Screening films that contain oxygen by electron affinity

Here 12 films that contain oxygen are searched for an electron affinity of 0.84 eV, within 0.20 eV, with one candidate at a time calculated by PBE in SIESTA. Values of the mean nearest-neighbour distance for all candidates are available from earlier calculations and appear below.

```
candidate	crystal structure	film	mean nearest-neighbour distance (Å)
LaNbSi2O8(100)	I-4m2	10.3 Å	1.7482
Bi2SO2(101)	I4/mmm	7.4 Å	2.3486
Ti3S2O4(001)	–	7 Å, S at the surface	2.0219
Sr2HfO4(010)	Pbam	10.3 Å	2.1910
Ti3Se2O4(001)	–	7 Å, Se at the surface	2.0486
HfGeO4(100)	Cmmm	9.8 Å	1.9354
Hf2Ti2SeO7(100)	–	8 Å, Se at the surface	1.9628
BaWO4(001)	I4_1/a	12.9 Å	1.9636
Sc2BiBrO4(101)	P4/mmm	7.2 Å	2.1240
Sc2O3(0001)	P-3m1	5.5 Å	2.1324
Li2PdO2(010)	Immm	5.7 Å	1.9587
BaSr2PbO4(11-20)	–	8 Å, Pb at the surface	2.3654
```

For films that contain oxygen, earlier results indicate that the electron affinity is mostly smaller where the mean nearest-neighbour distance is larger. The search uses this as a guide.

For Sc2BiBrO4(101), the first candidate, the result is 2.56 eV. Next, because the value is too high, comes Bi2SO2(101), whose mean nearest-neighbour distance of 2.3486 Å is larger. Its result is 2.91 eV. Here the rule of thumb fails: Bi2SO2(101) moved the result away from the target, and the mean nearest-neighbour distance is clearly not all that counts. The search proceeds. With the result above the target, BaSr2PbO4(11-20) is chosen for its larger mean nearest-neighbour distance of 2.3654 Å. It gives 0.96 eV. The crystal thus meets the target within the tolerance, and the search ended.